# A search over crystals that contain barium for a given Debye temperature

We want to find, among 10 crystals that contain barium, one with a Debye temperature of 220 K, give or take 10 K. I calculate the Debye temperature with PBEsol in VASP for one candidate after the other. Here is the mean nearest-neighbour distance of each candidate, as known from earlier calculations:

| candidate | structure | mean nearest-neighbour distance (Å) |
|---|---|---|
| BaSbPO2 | P4/mmm | 2.382 |
| BaMg2Bi2 | P-3m1 | 3.069 |
| Ba2TiMoO6 | Fm-3m | 2.158 |
| BaSO4 | Cmcm | 1.686 |
| BaAlPb | P-6m2 | 3.055 |
| Ba2ScNbO6 | Fm-3m | 2.184 |
| BaNb2PbO6 | Fm-3m | 2.195 |
| BaCd3F8 | Pm-3m | 2.392 |
| BaSrO2 | P4/mmm | 2.677 |
| BaTiSe3 | P3m1 | 2.694 |

Among crystals that contain barium, a larger mean nearest-neighbour distance has mostly gone with a lower Debye temperature in earlier results. That helped decide which candidate to try.

Starting with Ba2TiMoO6, the result was 568 K.

Too high, so the search moved to a larger mean nearest-neighbour distance. The next candidate, BaMg2Bi2 with 3.069 Å, gave 198 K.

The linear estimate from the last two results is a mean nearest-neighbour distance of about 3.015 Å. The remaining candidate nearest to that is BaAlPb, at 3.055 Å, and it gave 202 K.

The result lies below the target. The next candidate was BaTiSe3, with a smaller mean nearest-neighbour distance of 2.694 Å, and it gave 219 K.

Since that is close enough to 220 K, this crystal is the one the search was meant to find, and the search ends after four runs.